### Finding the share of I replaced by Cl that gives MgI2 (CdI2 type) a chosen band gap

For MgI2 (CdI2 type), the band gap depends on the share of I replaced by Cl. The search seeks a band gap of 4.23 eV, within 0.04 eV. The calculations use GPAW with r2SCAN+D3(BJ). The possible settings are 0, 16.7, 83.3 and 100 %. Values between them were not calculated.

At 0 %, the first result is 4.15 eV. A result that is too low at an extreme setting leaves settings on one side only. The search therefore continued with 83.3 %. This run gave 5.52 eV. Since the target lies between the values at 0 % and 83.3 %, the next setting is 16.7 %. It yields 4.33 eV. Neither 0 % nor 16.7 % gives a result within the tolerance, although the target of 4.23 eV lies between them. They are neighbouring settings. The closer value, 4.15 eV, belongs to 0 %. A straight line between the two results reaches the target at about 7 %.